Adjusting the strain along [11-20] under uniaxial stress until TiNb2CN2 (P3m1) has the required uniaxial stress

Which strain along [11-20] under uniaxial stress puts the uniaxial stress of TiNb2CN2 (P3m1) at -3.641 GPa, within 0.700 GPa? Calculations with SevenNet-l3i5 in SevenNet settle it. Runs are only available at -2.4, -1.2, +1.2 and +2.4 %.

I started at +1.2 % and got 3.212 GPa. More stretching needs more tensile stress. With the current value too high, that points to -1.2 %, and the run there gives -3.432 GPa. That is within the tolerance, so the search stops here.